# Target minimum direct gap among crystals of four elements

Goal: a minimum direct gap of 3.749 eV, within 0.100 eV, among 8 crystals of four elements. One candidate per run, calculated with GLLB-SC in GPAW. Geometries were relaxed with PBEsol in a preceding step.

Candidates and their known mean atomic mass:

```
candidate          mean atomic mass (u)
Si3Ge2SnN8 (C2/m)                    33
YSc2InN4 (I-4m2)                     44
SiGeN2O (P2_1)                       29
ScGa2InN4 (P-42m)                    44
K2VAgSe4 (Fddd)                      69
Na2CdSnSe4 (C2/m)                    74
BaTiB2O6 (R-3)                       30
Al3In5AsP7 (Cm)                      59
```

Among crystals of four elements, earlier results show that a higher mean atomic mass mostly goes with a smaller minimum direct gap. This guides the choice of candidates. The first candidate is YSc2InN4, with a minimum direct gap of 2.423 eV. The result lies below the target, so the search moves to a lower mean atomic mass. BaTiB2O6, at 30 u, gives 4.874 eV. Linear estimate: mean atomic mass of about 36 u. Nearest remaining candidate: Si3Ge2SnN8 (33 u), giving 2.855 eV. After three runs, the search stops with no crystal found. The results and the guiding rule place the required mean atomic mass between 30 u and 33 u. None of the remaining candidates lies there, and the nearest value obtained is 2.855 eV, for Si3Ge2SnN8.